Setting the lattice parameter c of NaYZr2O6 (Amm2) by pressure

We want the pressure at which NaYZr2O6 (Amm2) has a lattice parameter c of 5.97 Å, give or take 0.01 Å. I used PBE in the unnamed plane-wave code to find it. At the moment the only settings I can compute are 0, 1.5, 3 and 6 GPa.

The first run, at 3 GPa, gives 5.92 Å. Right now the value is too low. Since pressure usually shortens the lattice parameters, I moved to 1.5 GPa. The value there is 5.96 Å. This is close enough to 5.97 Å. The search ends after two runs.